# Finding the share of P replaced by Sb at which GaP (zinc blende) reaches a given lattice parameter a

The target is a lattice parameter a of 5.37 Å for GaP (zinc blende), within 0.03 Å, and the setting to find is the share of P replaced by Sb. The runs used PET-OMAD-S+D3(BJ) in UPET 0.3.1. We can only run the calculations at 0, 12.5, 50, 87.5 and 100 %.

Starting at 50 % gives 5.71 Å. Too high. One point does not tell which way to move, so the next run is at 100 % and gives 6.04 Å. That moved away from the target. Going to the other side, at 0 %, gives 5.39 Å. The result is within the tolerance. The search is finished after three runs.